We look for the strain along [110] under uniaxial stress that gives Mg2Pb (antifluorite) a volume per atom of 27.616 Å³, within 0.030 Å³. Each run is a PBE calculation in SIESTA. Pick the setting from this list: -2, -1, 0, +1 and +2 %. Other values cannot be run.

The first run is at 0 %. It gives 27.903 Å³. The value so far is too high. Since stretching a crystal usually gives it more volume, we move to -1 %. It gives 27.741 Å³. A straight line through the last two points crosses the target near -1.8 %. The closest setting we can run is -2 %. It gives 27.601 Å³. This is close enough to 27.616 Å³. We stop after three runs.